For GaS (single layer), the aim is a lattice parameter b of 6.227 Å within 0.030 Å, reached by varying the share of Ga replaced by In. The runs use PBEsol in the unnamed code. Calculations are available only at the settings 0, 25, 50, 75 and 100 %.

A first calculation at 0 % yields 6.176 Å. The value from the first run, made at the end of the available range, is too low. The search accordingly moves to the settings that remain on one side, beginning with 50 %, which gives 6.416 Å. As 0 % and 50 % give results on either side of the target, the next setting is 25 %. It yields 6.301 Å. The search concludes without success. The target of 6.227 Å lies between the values for the adjacent settings 0 % and 25 %, and both miss it by more than the tolerance. The closer value, 6.176 Å, belongs to 0 %. A linear estimate puts the required setting at about 10 %.